Ni2Pd4Si3 (Amm2): which thickness of a film with (010) faces gives a density of states near the Fermi level of 0.262 states/eV per atom, to within 0.005 states/eV per atom? Calculations with PBEsol in VASP should answer this. The available settings are 5.3, 10.6, 15.9 and 21.2 Å. No runs are possible between or beyond them.

At 5.3 Å the result is 0.361 states/eV per atom. An end setting was used first and its value is too high. Only one side is left to search, and 15.9 Å comes next, with 0.276 states/eV per atom. The change was in the right direction but too small. Continued to 21.2 Å, which gives 0.260 states/eV per atom. Inside the tolerance, so search finished. Total: three runs.